Calculations with PBEsol in GPAW 26.7.0 are used to identify which of 12 crystals of space group R-3m that contain fluorine reaches a volume per atom of 16.24 Å³, within 0.20 Å³. The candidates are treated one at a time.

The table below gives the known mean atomic mass of every candidate.

```
candidate   mean atomic mass (u)
NaTlF2                      66.3
Na4TiSiF12                  22.0
NaYF4                       31.3
Ga2SbF                      70.1
SrSnF4                      47.1
KRuF6                       31.8
CaCdF4                      38.1
BaCuCl2F2                   51.6
NaAgF2                      42.2
YSF                         46.7
KYF4                        34.0
NaClF2                      24.1
```

Earlier results for crystals of space group R-3m that contain fluorine show that those with a higher mean atomic mass mostly also have a larger volume per atom, and this guides the choice among the candidates. Calculated first, KYF4 has a volume per atom of 15.57 Å³. The result falls short of the target, and the search turns to a higher mean atomic mass. The choice is NaAgF2, at 42.2 u, which yields 13.34 Å³. The outcome for NaAgF2 runs against the rule of thumb and takes the value away from the target. Other factors besides the mean atomic mass must play a part, and the search continues. With the value below the target, NaTlF2 is chosen for its higher mean atomic mass of 66.3 u. Its result is 16.23 Å³. The result identifies this crystal as the one sought, which concludes the search.